Using UPET at the PET-MAD-S 1.6 level, I search 12 crystals that contain copper for a shear modulus of 21.66 GPa, with a tolerance of 3.00 GPa, calculating one candidate at a time.

The volume per atom of each candidate is known from earlier calculations and is listed in the table below.

| candidate | structure | volume per atom (Å³) |
|---|---|---|
| NaCuAg2I4 | P-42m | 34.81 |
| Cu3Pd | Cu3Au type | 12.36 |
| Cu2HgGeTe4 | Ama2 | 29.04 |
| CuRh3 | Cu3Au type | 13.33 |
| TaCu3S4 | I-42m | 18.64 |
| LiCuAu | Imma | 15.89 |
| In4Cu4Se5S3 | Imm2 | 23.25 |
| LiCuIBr | R3m | 26.35 |
| NaCu2SbS4 | I-42m | 21.65 |
| Sc2CuAg | P4mm | 18.95 |
| Al2Cu2TeS3 | C2 | 20.32 |
| Li2AlCuN2 | Pmn2_1 | 9.34 |

Since earlier results for crystals that contain copper mostly pair a larger volume per atom with a lower shear modulus, I use the volume per atom to pick which candidate to try.

1. LiCuIBr is calculated first and gives 8.75 GPa.
2. Too low. A crystal with a smaller volume per atom comes next, namely In4Cu4Se5S3 at 23.25 Å³, which gives 22.41 GPa.

This crystal is the one sought, as its value is close enough to 21.66 GPa to meet the tolerance.